### Setting the pressure for a target lattice parameter b in H9C14NO (P2_1/c)

For H9C14NO (P2_1/c), the goal is a lattice parameter b of 6.0812 Å, with a tolerance of 0.0400 Å. The setting to vary is the pressure, and each run is an r2SCAN+D4 calculation in the unnamed plane-wave code. The available runs cover 0, 1.5, 3, 4.5 and 6 GPa and nothing in between.

A first run at 0 GPa returns 6.8566 Å. So far the result is too high, and pressure usually shortens the lattice parameters. That points the search toward 3 GPa, where the value becomes 6.3481 Å. A linear estimate from the last two results points to about 4.6 GPa. We run the nearest available setting, 4.5 GPa, and get 6.2144 Å. A straight line through the last two runs reaches the target at about 6.0 GPa. The nearest available setting is 6 GPa, which gives 6.1019 Å. This lies close enough to the target to end the search.

Listed below, in order of execution, are the runs that the text has just walked through.

```
pressure (GPa)   b (Å)
0               6.8566
3               6.3481
4.5             6.2144
6               6.1019
```